### Shear strain between [0001] and [1-100] as a means of adjusting the mean nearest-neighbour distance of Mo2N (R-3m)

The question was at which shear strain between [0001] and [1-100] the mean nearest-neighbour distance of Mo2N (R-3m) comes to 2.1228 Å, within 0.0008 Å. We answered it with PBEsol calculations in Quantum ESPRESSO. Calculations are available only at 0, +1.12, +2.25 and +3.38 %.

The first run, at +3.38 %, gave 2.1136 Å. The search began at an extreme setting. That run gave a value below the target. All remaining candidates therefore lie on one side. The next run, at +2.25 %, gives 2.1173 Å. The last change moved toward the target but fell short. A run further on, at +1.12 %, gave 2.1212 Å. The last run approached the target but did not reach it. The next run, further along at 0 %, yielded 2.1254 Å. No available setting meets the tolerance. The results for 0 % and +1.12 %, two adjacent settings, lie on either side of 2.1228 Å. The better of these is +1.12 %, giving 2.1212 Å. Interpolating linearly between them, the target would be reached at about +0.7 %.